Calculations with PBEsol in ABINIT are made for one candidate after another, to find which of 10 crystals that contain tantalum has a formation energy of -1.01 eV/atom within 0.10 eV/atom.

Earlier calculations give the mean nearest-neighbour distance of each candidate, listed below.

```json
[
  {"candidate": "TiTaCN", "structure": "P4/mmm", "mean nearest-neighbour distance (Å)": 2.157},
  {"candidate": "TaS2", "structure": "Pnnm", "mean nearest-neighbour distance (Å)": 2.416},
  {"candidate": "TaNbN2", "structure": "P-3m1", "mean nearest-neighbour distance (Å)": 2.189},
  {"candidate": "TaVN2", "structure": "P-6m2", "mean nearest-neighbour distance (Å)": 2.113},
  {"candidate": "TaVN2", "structure": "Imm2", "mean nearest-neighbour distance (Å)": 2.120},
  {"candidate": "YTaO4", "structure": "P2_1", "mean nearest-neighbour distance (Å)": 2.029},
  {"candidate": "TaNbRuW", "structure": "F-43m", "mean nearest-neighbour distance (Å)": 2.741},
  {"candidate": "Hf3TaN4", "structure": "P4/mmm", "mean nearest-neighbour distance (Å)": 2.215},
  {"candidate": "Sr2TaBiO6", "structure": "R-3", "mean nearest-neighbour distance (Å)": 2.118},
  {"candidate": "TaNb", "structure": "CsCl type", "mean nearest-neighbour distance (Å)": 2.839}
]
```

For crystals that contain tantalum, previous results indicate that the formation energy is mostly higher where the mean nearest-neighbour distance is larger. Candidates are chosen accordingly. The first candidate is TaNbRuW, whose formation energy comes out as -0.11 eV/atom. The result exceeds the target, so the search turns to a smaller mean nearest-neighbour distance. With Hf3TaN4, whose mean nearest-neighbour distance is 2.215 Å, the value is -1.73 eV/atom. By a linear estimate from the last two results, the target corresponds to a mean nearest-neighbour distance of about 2.449 Å. The nearest remaining candidate is TaS2, at 2.416 Å. It gives -0.96 eV/atom. This lies within the tolerance of the target, and the crystal is the one looked for. The search ends after three runs.